## Locating the strain along [0001] under uniaxial stress at which NiO (R-3m) reached the desired transverse strain

In this section, the strain along [0001] under uniaxial stress was sought at which the transverse strain of NiO (R-3m) reached 0.6 % to within 0.1 %. The runs were made with rigid-ion Morse in LAMMPS 22 Jul 2025. Calculations could be performed at -2.4, -1.2, +1.2 and +2.4 %, and at these settings alone.

The value obtained in the first run, at +2.4 %, was -0.6 %. So far the result had been too low. It is known that a crystal that is stretched in one direction usually shrinks across it. The search therefore moved to -1.2 %, and this gave 0.3 %. A straight line through the two most recent runs met the target at roughly -2.4 %. Since -2.4 % was the nearest available setting, it was taken next. It gave 0.6 %. This result met the target of 0.6 % within the tolerance, which ended the search after three runs.